### Matching a target ionisation energy within films that contain tantalum

Among 10 films that contain tantalum, we look for one with an ionisation energy of 6.8 eV within 0.1 eV, calculating candidates one at a time with HSE06@PBE in GPAW 26.7.0. Structural relaxation was carried out beforehand with r2SCAN.

From earlier calculations, the candidates have the following band gaps.

| candidate | crystal structure | film | band gap (eV) |
|---|---|---|---|
| NaTaN2(11-20) | R-3m | 9.3 Å | 2.6 |
| LaTaSiGeO8(100) | I-4m2 | 6.9 Å | 4.8 |
| TaInO4(001) | P2/c | 5.2 Å | 4.5 |
| TaAlO4(100) | C2/m | 17.4 Å | 5.7 |
| Ta2O5(010) | Pmmn | 19.5 Å | 2.9 |
| TaTlS3(010) | Pnma | 5.2 Å | 2.3 |
| TaNbO5(010) | P2_1/m | 9.6 Å | 4.1 |
| MgTaNbO6(100) | P-42_1m | 4.7 Å | 5.1 |
| TaRhO4(110) | I4_1md | 9.5 Å | 2.2 |
| LaTaO4(010) | P2/c | 11.3 Å | 6.0 |

Earlier results for films that contain tantalum show that those with a larger band gap mostly have a higher ionisation energy, which guides the choice.

First, LaTaSiGeO8(100) is calculated, giving 8.2 eV.

A smaller band gap should lower the result, so Ta2O5(010) (2.9 eV) is calculated next, giving 6.8 eV.

The search therefore ends here, with this crystal as the one sought.